The aim is to find which of 9 crystals of four elements has an effective electron mass of 0.123 mₑ, to within 0.007 mₑ. The effective electron mass is calculated for one candidate at a time with r2SCAN in VASP. For reference, the table below lists the band gap of every candidate from previous calculations.

<table>
<tr><th>candidate</th><th>structure</th><th>band gap (eV)</th></tr>
<tr><td>AlGa3Sb2P2</td><td>Cm</td><td>0.41</td></tr>
<tr><td>Y2GaInO6</td><td>P-6m2</td><td>2.84</td></tr>
<tr><td>ZnGa4CdO8</td><td>F-43m</td><td>2.63</td></tr>
<tr><td>SiGeSn2O8</td><td>Imm2</td><td>2.50</td></tr>
<tr><td>MgCd7Se2S6</td><td>P3m1</td><td>1.28</td></tr>
<tr><td>ZrHfPb2O6</td><td>Fm-3m</td><td>2.90</td></tr>
<tr><td>KHf2BiS6</td><td>P4/mmm</td><td>0.49</td></tr>
<tr><td>CaAlBiO</td><td>P6_3mc</td><td>1.22</td></tr>
<tr><td>Zn2Al3GaO8</td><td>R-3m</td><td>4.32</td></tr>
</table>

In earlier results for crystals of four elements, those with a larger band gap have mostly had a larger effective electron mass. This trend, which holds for crystals of four elements, is used to guide the choice.

The first candidate is MgCd7Se2S6, with an effective electron mass of 0.153 mₑ. Since this lies above the target, the next candidate is KHf2BiS6, with a smaller band gap of 0.49 eV. It gives 0.333 mₑ. KHf2BiS6 goes against the expected trend, moving the result away from the target. Other factors besides the band gap must matter. As the result is too high, the search moves to a smaller band gap, choosing AlGa3Sb2P2 (0.41 eV). This gives 0.120 mₑ. With this result the crystal sought has been found, and the search ends.